Screening crystals of space group Pm for a target minimum direct gap

Which of these 11 crystals of space group Pm has a minimum direct gap of 2.449 eV, within 0.100 eV? We calculate the minimum direct gap one candidate at a time, using r2SCAN+rVV10 in VASP 6.6.1. All geometries come from a prior relaxation with r2SCAN. Candidates and their known mean atomic mass:

| candidate | mean atomic mass (u) |
|---|---|
| Bi5Sb3S12 | 89.7 |
| ScGe4Bi3Te10 | 124.4 |
| Zr2BiAs3S12 | 55.6 |
| TaNbO5 | 50.6 |
| Rb4ZnHgCl8 | 63.7 |
| Ba2SrTi3O9 | 43.3 |
| K4ZnHgCl8 | 50.4 |
| Zr2As3PS12 | 45.7 |
| In2AsP | 83.9 |
| TaVO5 | 44.6 |
| MgCdPb2O4 | 76.9 |

In earlier results for crystals of space group Pm, mean atomic mass and minimum direct gap mostly move in opposite directions. A higher mean atomic mass points to a smaller minimum direct gap. The next candidate is picked on that basis.

The first run is on Rb4ZnHgCl8. It gives 3.486 eV.

Too high. Next is a crystal with a higher mean atomic mass: Bi5Sb3S12, at 89.7 u. It gives 1.567 eV.

A linear estimate puts the target at about 77.8 u in mean atomic mass. The nearest candidate left is MgCdPb2O4, with 76.9 u. Result: 2.438 eV.

The target was 2.449 eV. This crystal meets it, so the search stops.